The aim is to find the pressure at which Re (hcp) has a mean nearest-neighbour distance of 2.7582 Å, to within 0.0010 Å. I use optB88-vdW in VASP 6.6.1. Runs are available at 0, 2.5, 5, 7.5 and 10 GPa and at no other settings.

My first run is at 10 GPa. It gives 2.7343 Å. The value so far is too low. Since pressure usually brings the atoms closer together, I moved to 5 GPa, which gives 2.7457 Å.

Fitting a straight line to the last two runs, I expect the target near -0.5 GPa. The run at 0 GPa, the nearest option, gives 2.7578 Å. This result lies within the tolerance of the target, and I stop after three runs.